**Tuning the lattice parameter c of CuAg2Sn (Pmn2_1) by pressure**

The aim of this series is to determine at which pressure the lattice parameter c of CuAg2Sn (Pmn2_1) reaches 5.669 Å, within 0.010 Å. Calculations with PBEsol in SIESTA 5.4.2 are used to answer this. Only the settings 0, 5, 10, 15 and 20 GPa are open to calculation in the present work.

The initial run was made at 20 GPa and produced 5.590 Å. It is established that pressure usually shortens the lattice parameters. Given that the value so far is too low, the next setting to examine is 10 GPa, and its result is 5.695 Å.

The target lies between the results at 10 GPa and 20 GPa, so the next run was made at 15 GPa, which lies between them. It gave 5.639 Å. No setting was found. The settings 10 GPa and 15 GPa are neighbours, and their results enclose the target of 5.669 Å, but each lies outside the tolerance. The result of 10 GPa, 5.695 Å, is the closer one. By linear interpolation, the target corresponds to approximately 12.3 GPa.